We look for the pressure that brings the volume per atom of AgI (wurtzite) to 30.59 Å³, allowing a tolerance of 0.10 Å³. The calculations use PBEsol in Quantum ESPRESSO 7.5. Since calculations could be done at 0, 1, 2 and 4 GPa only, the question must be answered among these values.

Starting at 0 GPa, we find 33.54 Å³. 1 GPa is the next choice: the value is too high, and pressure lowers the volume per atom. It yields 32.64 Å³. From a straight line through the two latest points, the target should lie at roughly 3.3 GPa. A run at 4 GPa, the nearest setting to this, yields 30.58 Å³. The result is therefore acceptable and no further runs are needed.